This section looks for a Fermi velocity of 14.6 ×10⁵ m/s among 9 crystals of the CdI2 type, with a tolerance of 0.4 ×10⁵ m/s. Calculations use PBEsol in Elk and are done one by one. The geometries used here come from a prior PBE relaxation.

The candidates and their known mean atomic mass are listed here.

```
candidate	mean atomic mass (u)
Al2Ga	41.23
Al2Sn	57.56
TiTe2	101.02
RhTe2	119.37
PtTe2	150.09
Nb2C	65.94
BaSi2	64.50
IrTe2	149.14
Al2In	56.26
```

Earlier results for crystals of the CdI2 type show that those with a higher mean atomic mass mostly have a lower Fermi velocity. This guides the choice.

A first calculation on IrTe2 gives 5.4 ×10⁵ m/s.

To bring the value up, a crystal with a lower mean atomic mass is chosen. This is Nb2C (65.94 u), which gives 3.0 ×10⁵ m/s.

Nb2C did not follow the expected trend. Its result moved away from the target, so the mean atomic mass does not explain everything. The search continues. To bring the value up, a crystal with a lower mean atomic mass is chosen. This is Al2Ga (41.23 u), which gives 14.4 ×10⁵ m/s.

That is within the tolerance, so this crystal is the one sought. The search took three runs.